Among 10 crystals of space group R3m, is there one whose band gap comes to 2.7 eV, within 0.1 eV? The band gap of each candidate is worked out in turn, using PBE in CP2K 2026.2. The structures used here come from an earlier relaxation with LDA, a different method from the one used for the values.

The candidates and their known values of mean atomic mass are these:

| candidate | mean atomic mass (u) |
|---|---|
| Al2AsP | 40.0 |
| CaHfO2F2 | 48.1 |
| Si4SnC5 | 29.1 |
| InGaZnO4 | 44.8 |
| In2AsP | 83.9 |
| CaSnO3 | 41.4 |
| Y3GaInN5 | 52.1 |
| Ga2AsP | 61.3 |
| Ga4Sb2AsN | 76.4 |
| Si2GeN4 | 26.4 |

Previous results for crystals of space group R3m suggest a useful rule: where the mean atomic mass is higher, the band gap is mostly smaller. The search makes use of this.

We start with Al2AsP, which gives 1.3 eV.

The result falls short, pointing to a crystal with a lower mean atomic mass. We take Si2GeN4, at 26.4 u, and obtain 2.7 eV.

This is the crystal being sought, so the search ends here.